Which of 11 crystals of space group R3m has a maximum zone-centre phonon frequency without LO shift of 607.32 cm⁻¹, within 20.00 cm⁻¹? We calculate the maximum zone-centre phonon frequency without LO shift with PET-OMat-S in UPET, one candidate at a time.

For every candidate, the mean atomic mass is known in advance. Here are the values:

| candidate | mean atomic mass (u) |
|---|---|
| Zn4SnTeSe4 | 82 |
| InGaZnO4 | 45 |
| BaTiO3 | 47 |
| GeSn4Te4S | 109 |
| TaVC2 | 64 |
| CrCd2NiPt2 | 121 |
| SiGe3C | 52 |
| GaInBiAs | 117 |
| Nb3V3Fe2 | 68 |
| Ti3Cu7Mo3 | 67 |
| Al2GaBSbAs5 | 63 |

Earlier results tell us something useful here: among crystals of space group R3m, the maximum zone-centre phonon frequency without LO shift is mostly lower when the mean atomic mass is higher. The choice of candidates follows this trend.

For GeSn4Te4S, our first candidate, the calculation gives 195.62 cm⁻¹. We need a higher result, which points to a lower mean atomic mass. SiGe3C, with 52 u, gives 627.94 cm⁻¹. That is too high, so the next candidate should have a higher mean atomic mass: Al2GaBSbAs5, with 63 u. It gives 589.00 cm⁻¹. We are within the tolerance now, so the search stops here with this crystal after three runs.